Here is our question. Which of 10 crystals that contain nitrogen has a density of 8.33 g/cm³, within 0.20 g/cm³? We calculate the density for one candidate at a time, using SOGGA in VASP 6.6.1.

Here are the candidates with their mean atomic mass. These values are known in advance.

| candidate | structure | mean atomic mass (u) |
|---|---|---|
| Zr2Ta2CN | P3m1 | 95.1 |
| NbN | WC type | 53.5 |
| Lu2BiN | P4/nmm | 143.2 |
| Ga3AsN2 | Cmc2_1 | 52.0 |
| GaN | wurtzite | 41.9 |
| TiVN | P4/nmm | 37.6 |
| ZrNb2CN2 | Imm2 | 52.8 |
| Nb4CN2 | I-4m2 | 58.8 |
| Hf3BN2 | Immm | 95.7 |
| Al3GaIn2N6 | P3m1 | 38.7 |

We can use earlier results for crystals that contain nitrogen. In these, a higher mean atomic mass usually comes with a higher density. So the mean atomic mass helps us choose.

The first candidate is TiVN. Its density comes out as 5.82 g/cm³. The value lies below the target. The next candidate should have a higher mean atomic mass. Nb4CN2 has 58.8 u, and it gives 8.27 g/cm³. So this crystal matches the target of 8.33 g/cm³. We can stop the search now.